There are 8 crystals of two elements to choose from, and the target is a band gap of 0.7 eV, within 0.1 eV. Each candidate gets its own MS1 calculation in VASP 6.6.1. The structures themselves come from an earlier relaxation with r2SCAN+D3(BJ).

The table below lists the mean atomic mass of each candidate, known beforehand.

```
candidate,structure,mean atomic mass (u)
V2O5,P2_1/m,26.0
TaSe2,R-3m,113.0
HfS2,CdI2 type,80.9
Te2C,Pbcn,89.1
HfTe2,CdI2 type,144.6
TiSe2,P6_3mc,68.6
PtSe2,CdI2 type,117.7
MoSe2,P6_3/mmc,84.6
```

Earlier results for crystals of two elements show that those with a higher mean atomic mass mostly have a smaller band gap, which helps guide the choice. Starting with HfTe2, the calculation gives 0.0 eV. Below the target, then. Next in line is TaSe2, chosen for its lower mean atomic mass of 113.0 u, and it gives 0.0 eV. To bring the value up, a crystal with a lower mean atomic mass is chosen: HfS2, at 80.9 u. It gives 1.3 eV. Going by a straight line through the last two results, the target should sit at a mean atomic mass of about 95.7 u. Next comes Te2C (89.1 u), giving 0.9 eV. After four runs, the search ends without a match. Judging by the results so far and the rule that steered the search, the crystal being sought should have a mean atomic mass between 89.1 u and 113.0 u, yet none of the untried candidates falls in that range. The nearest result came from Te2C, at 0.9 eV.